### Finding the biaxial strain in the (110) plane at which IrRuSi4 (P4/mmm) reaches a target mean nearest-neighbour distance

Calculations with PBE in VASP 6.6.1 are used to find the biaxial strain in the (110) plane at which the mean nearest-neighbour distance of IrRuSi4 (P4/mmm) equals 2.4720 Å to within 0.0007 Å. Only the settings -1, 0, +1 and +2 % were available for the runs.

First, +2 % is tried, giving 2.4780 Å. It is known that stretching a crystal usually moves its atoms apart. With the present value too high, the next run therefore uses +1 %, which yields 2.4715 Å. This is within the tolerance, so the search ends here.